Which of 14 crystals of four elements reaches a maximum zone-centre phonon frequency without LO shift of 1314.62 cm⁻¹ within 40.00 cm⁻¹? I address this with MACE-MPA-0 calculations in MACE, one candidate after another.

The table gives the mean nearest-neighbour distance of every candidate, as obtained in earlier calculations.

| candidate | mean nearest-neighbour distance (Å) |
|---|---|
| ZrHfCd2O6 (P4/mmm) | 2.2159 |
| SrHfFe2O6 (R3) | 2.0508 |
| CaLi4Se2I2 (P4/mmm) | 2.6808 |
| NbSnPb2O6 (P4/mmm) | 2.2142 |
| Cs2NaLaCl6 (P4/mmm) | 3.0058 |
| Al6As3P2N (P3m1) | 2.2982 |
| Ag6SbPTe6 (R3m) | 2.7545 |
| Zr4HfVN6 (Pm) | 2.2208 |
| TlCuC2O6 (R-3) | 1.5005 |
| Ag2GePbSe4 (I-4) | 2.5602 |
| TaMo2Si5Ge (Cm) | 2.6055 |
| MgCdSeS (P3m1) | 2.5698 |
| Hf2Ti2WN5 (Imm2) | 2.1661 |
| NbBiH2O6 (R-3) | 1.5883 |

In earlier results for crystals of four elements, candidates with a larger mean nearest-neighbour distance mostly showed a lower maximum zone-centre phonon frequency without LO shift. I choose the next candidate accordingly. Hf2Ti2WN5 is calculated first and gives 527.87 cm⁻¹. Too low. A crystal with a smaller mean nearest-neighbour distance comes next, namely TlCuC2O6 at 1.5005 Å, which gives 1296.06 cm⁻¹. This crystal is the one sought, as its value is close enough to 1314.62 cm⁻¹ to meet the tolerance.